Calculations with Tersoff in LAMMPS 22 Jul 2025 are used to find the strain along [001] under uniaxial stress at which Si3Ge2 (Imm2) has a volume per atom of 20.98 Å³, within 0.01 Å³. Calculations can be performed at -0.5, 0, +0.5 and +1 % only.

At 0 %, the first run yields 21.02 Å³.

The result is too high, and because stretching a crystal usually gives it more volume, the search moves to -0.5 %. This run gives 20.98 Å³. With this result inside the tolerance, the workflow finishes after two runs.